PbSe (single layer): finding the share of Se replaced by S that gives a chosen mean nearest-neighbour distance

This section determines the share of Se replaced by S at which PbSe (single layer) attains a mean nearest-neighbour distance of 2.7836 Å, with a tolerance of 0.0070 Å. All runs use r2SCAN in GPAW. The settings open to calculation are 0, 25, 50, 75 and 100 %.

The search starts at 25 %, where the value is 2.7542 Å. The first result is too low. A second run at 75 % is needed to see the trend, and it gives 2.6881 Å. A linear estimate from the last two runs puts the target near 3 %. We run at 0 %, the closest available setting, and obtain 2.7876 Å. This meets the target of 2.7836 Å within the tolerance. The search stops after three runs.